# Mean nearest-neighbour distance of BAs (zinc blende) as a function of biaxial strain in the (001) plane

At which biaxial strain in the (001) plane does the mean nearest-neighbour distance of BAs (zinc blende) come to 2.055 Å, within 0.003 Å? Calculations with PBEsol in VASP give the answer. Calculations are available only at the following settings: -3, -1.5, 0, +1.5 and +3 %.

The search begins with a run at 0 %. The result is 2.069 Å. We know that stretching a crystal usually moves its atoms apart. With the value too high, the next run uses −1.5 % and gives 2.054 Å. At −1.5 % we get 2.054 Å, which is close enough to 2.055 Å. The search is finished after two runs.